Which of 12 crystals that contain calcium has a maximum zone-centre phonon frequency without LO shift of 206.29 cm⁻¹, within 30.00 cm⁻¹? We calculate the maximum zone-centre phonon frequency without LO shift one candidate at a time with PBEsol in Quantum ESPRESSO. The table lists the bulk modulus for each candidate, taken from earlier calculations.

```
candidate     structure  bulk modulus (GPa)
CaTe          rock salt               40.68
SrCaPCl          P4/mmm               43.61
Ca2ScNbO6          Pmm2              109.90
NaCaP             P-62m               45.50
Ca2Pb      antifluorite               30.87
CaTa2O6           P-31m              112.50
CaCd          CsCl type               35.96
Na3CaYTe4         P-43m               27.77
CaMgC2N4           C2/m               86.46
CaFe2As2         I4/mmm              105.20
CaBe2N2           P-3m1              165.19
Ca3PbO            Pm-3m               57.24
```

Among crystals that contain calcium, a higher bulk modulus has mostly gone with a higher maximum zone-centre phonon frequency without LO shift in earlier results, and the search uses this as a guide.

We begin with CaFe2As2, which gives 334.18 cm⁻¹. This is too high, so the next candidate has a lower bulk modulus: CaMgC2N4, with 86.46 GPa. It gives 2114.20 cm⁻¹. Against the rule of thumb, CaMgC2N4 took the value further from the target. The bulk modulus alone does not decide the outcome, and we go on. Since the value is above the target, we turn to Na3CaYTe4, with a lower bulk modulus of 27.77 GPa. It returns 224.43 cm⁻¹. The result is close enough to 206.29 cm⁻¹, and this crystal completes the search.